Among 10 crystals that contain magnesium, we look for a minimum direct gap of 3.721 eV, allowing 0.300 eV. Candidates are calculated one after another with r2SCAN in Quantum ESPRESSO. All structures had been relaxed with PBEsol before these calculations. The mean atomic mass is already known for each candidate and is listed below.

| candidate | mean atomic mass (u) |
|---|---|
| Mg2HfTiO6 (P4/mmm) | 37 |
| MgCdHgS3 (P3m1) | 72 |
| MgHgS2 (P-4m2) | 72 |
| Mg2ZrTiO6 (P4/mmm) | 28 |
| MgMoN2 (P6_3/mmc) | 37 |
| Mg2CrMoO8 (Amm2) | 27 |
| MgZnO2 (R-3m) | 30 |
| Mg2OsH6 (Fm-3m) | 27 |
| CsMgF3 (cubic perovskite) | 43 |
| KMgF3 (cubic perovskite) | 24 |

We are guided by a trend from earlier results for crystals that contain magnesium: a higher mean atomic mass mostly comes with a smaller minimum direct gap. The first candidate is MgCdHgS3, with a minimum direct gap of 1.016 eV. Since the value falls short, we try Mg2HfTiO6, whose mean atomic mass is lower at 37 u. It gives 1.736 eV. The value is too low, and KMgF3, having a lower mean atomic mass of 24 u, is therefore examined. It gives 8.583 eV. Fitting a straight line to the last two results gives a mean atomic mass near 33 u. Running MgZnO2, at 30 u, yields 3.685 eV. With this result the crystal meets the target of 3.721 eV, and we stop after four runs.